**Search over biaxial strain in the (0001) plane for a target density in MgCdTeS (P3m1)**

We search for the biaxial strain in the (0001) plane at which the density of MgCdTeS (P3m1) reaches 4.03 g/cm³ within 0.01 g/cm³, computing each run with PBE in VASP. Runs are possible only at 0, +1, +2 and +3 %, and the search therefore stays within this set.

We start at 0 % and obtain 4.13 g/cm³. The current value is too high. Since stretching a crystal usually lowers its density, the search moves to +2 %, which gives 4.03 g/cm³. With this result inside the tolerance around the target of 4.03 g/cm³, the search concludes after two runs.